On the strain along [010] under uniaxial stress required for a prescribed effective electron mass of ZrO2 (P2_1/c)

Using the unnamed code at the r2SCAN level, we search for the strain along [010] under uniaxial stress at which the effective electron mass of ZrO2 (P2_1/c) equals 1.67 mₑ within 0.06 mₑ. All calculations were performed on structures previously relaxed at the PBEsol level. The available runs are restricted to settings of -1.5, -0.75, 0, +0.75 and +1.5 %.

The search starts at +1.5 % and returns 1.29 mₑ.

A result that is too low at the outermost setting leaves only one direction open. The subsequent run therefore used +0.75 %, for which the value was 1.37 mₑ.

A linear estimate based on the last two runs places the target near -2.06 %. The closest available setting is -1.5 %, which yields 2.47 mₑ.

A straight line through the last two runs reaches the target at approximately +0.14 %. The nearest available setting, 0 %, gives 1.47 mₑ.

The target is located between the runs at -1.5 % and 0 %. Accordingly, -0.75 % is tried next and gives 1.65 mₑ.

The result agrees with the target of 1.67 mₑ within the tolerance, which concludes the search.

An interpolation between the calculated points places exactly 1.67 mₑ at about -0.768 %.

A summary of all runs, arranged in the order in which they were made, is provided below.

\begin{tabular}{lr}
\hline
strain (\%) & electron mass (mₑ) \\
\hline
1.5 & 1.29 \\
0.75 & 1.37 \\
-1.5 & 2.47 \\
0 & 1.47 \\
-0.75 & 1.65 \\
\hline
\end{tabular}